Our goal is to find, among 11 crystals that contain tellurium, a crystal with a density of 3.9 g/cm³, to within 0.1 g/cm³. The density is calculated with rev-vdW-DF2 in VASP, one candidate at a time. For every candidate we already know the mean atomic mass, listed below.

| candidate | structure | mean atomic mass (u) |
|---|---|---|
| Ge2SbPTe5 | P3m1 | 104.00 |
| TaPtTe2S2 | P2/m | 115.89 |
| Cr2TeCl2O | Pmm2 | 53.08 |
| Pt2MoTe3Se3 | P3m1 | 122.87 |
| GePbTeC | P3m1 | 104.86 |
| ScSnSbTe4 | R3m | 113.69 |
| Ge8TeSe4S3 | Pm | 70.04 |
| Sb4Te5Se | P2/m | 120.40 |
| CuGeSb2Te5 | P3m1 | 113.08 |
| WMo3Te5Se3 | P3m1 | 112.22 |
| BiSb3Te5Se | Cm | 129.12 |

Earlier results give a useful rule for crystals that contain tellurium: where the mean atomic mass is higher, the density is mostly higher as well. We let this guide the choice.

First up is WMo3Te5Se3, with a density of 7.9 g/cm³. The result exceeds the target. The next choice, Cr2TeCl2O, has a lower mean atomic mass of 53.08 u and gives 3.9 g/cm³. This is the crystal we were looking for, so the search ends here.